Calculations with PBEsol in VASP 6.6.1 are used to find, among 12 crystals that contain cadmium, a crystal with a formation energy of −0.656 eV/atom, within 0.040 eV/atom. The candidates are treated one at a time.

Values of the mean nearest-neighbour distance, obtained in earlier calculations, are available for all candidates and are given below.

| candidate | mean nearest-neighbour distance (Å) |
|---|---|
| ZnCdSe2 (P3m1) | 2.493 |
| Zn3CdAu4 (R-3m) | 2.785 |
| Zn4CdFeAu2 (R-3m) | 2.606 |
| Zn2CdTe3 (C222) | 2.690 |
| EuCdCuPd (F-43m) | 2.918 |
| Mg2CdSnS4 (P4/mmm) | 2.642 |
| Cd6SeS5 (Cm) | 2.532 |
| Cd8SeS7 (P3m1) | 2.533 |
| CdSnO3 (Pnma) | 2.109 |
| MgCd2Pb (P6_3/mmc) | 2.973 |
| CdPbAs2 (Aem2) | 2.643 |
| ZnCdSeS (Pm) | 2.409 |

The choice of candidates draws on earlier results for crystals that contain cadmium, which indicate that a larger mean nearest-neighbour distance mostly goes together with a higher formation energy.

As the first candidate, CdSnO3 is calculated, yielding a formation energy of −1.507 eV/atom. The result is below the target, which points to a crystal with a larger mean nearest-neighbour distance. For Cd6SeS5, with a mean nearest-neighbour distance of 2.532 Å, the value obtained is −0.607 eV/atom. A straight line through the last two results places the target at a mean nearest-neighbour distance of about 2.509 Å. Of the remaining candidates, ZnCdSe2 comes nearest, with 2.493 Å, and it gives −0.585 eV/atom. With ZnCdSe2, the result diverged from the target in spite of the rule of thumb, which suggests that more than the mean nearest-neighbour distance is involved. Since the result exceeds the target, the next candidate is chosen with a smaller mean nearest-neighbour distance. This is ZnCdSeS, with a mean nearest-neighbour distance of 2.409 Å, and its calculation yields −0.647 eV/atom. The result matches the target of −0.656 eV/atom within the tolerance, so this crystal is identified as the one sought.